Which of the crystals of space group Pnma reaches a target band gap

The target is a band gap of 6.0 eV, with a tolerance of 0.2 eV. We compute candidates from 12 crystals of space group Pnma one after the other, using PBE+D3(BJ) in CP2K 2026.2. The table below lists the mean nearest-neighbour distance of each candidate from earlier calculations.

```
candidate,mean nearest-neighbour distance (Å)
SrGaIn,2.9957
H3OF,1.1206
CdSnO3,2.1322
Li2HIO,1.6888
SrInGe,2.9776
Rb3LiGe4,2.9623
Li2HClO,1.6268
SrInPb,3.2085
K3LiGe4,2.9019
AlHO2,1.3713
Cs3LiGe4,3.0181
Ca2Cu,2.8488
```

Among crystals of space group Pnma, a larger mean nearest-neighbour distance has mostly gone together with a smaller band gap in earlier results, and the search makes use of this.

Candidate one is Rb3LiGe4, which yields 0.9 eV.

To raise the result, we pick AlHO2, whose mean nearest-neighbour distance is smaller at 1.3713 Å. The calculation gives 5.9 eV.

With its value inside the tolerance around the target of 6.0 eV, this crystal completes the search after two runs.